Finding the biaxial strain in the (0001) plane that gives ScGaN2 (R-3m) a chosen density

The task here is to find the biaxial strain in the (0001) plane that brings the density of ScGaN2 (R-3m) to 5.76 g/cm³, with a tolerance of 0.01 g/cm³. The answer comes from calculations with PET-OMAD-S using UPET 0.3.1. Calculations are available only at the following settings: -1, 0, +1 and +2 %.

The search begins at +1 %, where the result is 5.68 g/cm³. The value so far is too low. Since stretching a crystal usually lowers its density, the next setting should lie on the side this indicates, so we try -1 %. It gives 5.85 g/cm³. A straight line through the last two runs reaches the target at about +0.1 %. The nearest available setting is 0 %, which gives 5.76 g/cm³. That is close enough to 5.76 g/cm³, and the search stops after three runs.